This memo records a search for the strain along [0001] under uniaxial stress at which La2LuY3O9 (P3m1) reaches a band gap of 4.45 eV, give or take 0.01 eV. All runs use r2SCAN in VASP 6.6.1. Runs are available only at -3.6, -2.4, -1.2 and 0 %.

A first calculation at −2.4 % yields 4.49 eV. Too high. A single run gives no direction, so I added a run at −1.2 % and got 4.53 eV.

The straight line through the last two results meets the target at about −3.6 %. At −3.6 %, the closest setting, the result is 4.45 eV. This is close enough to the target of 4.45 eV, and the search ends after three runs.